This search concerns SiC (zinc blende) and its density. The target is 3.076 g/cm³, with a tolerance of 0.006 g/cm³. The setting to vary is the biaxial strain in the (001) plane, and the runs use PBE in GPAW. The only settings that can be computed are 0, +1, +2 and +3 %.

We begin with a run at 0 %. This gives 3.156 g/cm³. The last value was too high. It is known that stretching a crystal usually lowers its density. We therefore try +1 %. With this setting the result is 3.115 g/cm³. Drawing a straight line through the last two results gives about +2.0 % for the target. The nearest setting available is +2 %. It yields 3.075 g/cm³. This value is close enough to 3.076 g/cm³. The search ends after three runs.